The question is at which pressure the minimum direct gap of BN (zinc blende) reaches 9.00 eV, within 0.02 eV. I answer it with LDA calculations in the unnamed code. I can run the calculations only at the following settings: -2, -1, 0, 0.9, 2.1, 4.5, 9, 15, 22.5 and 30 GPa.

I begin with a run at 0 GPa and obtain 8.83 eV. The value is below the target, and one run does not show the direction. A second run at 15 GPa gives 8.99 eV. This is within the tolerance, so I stop here.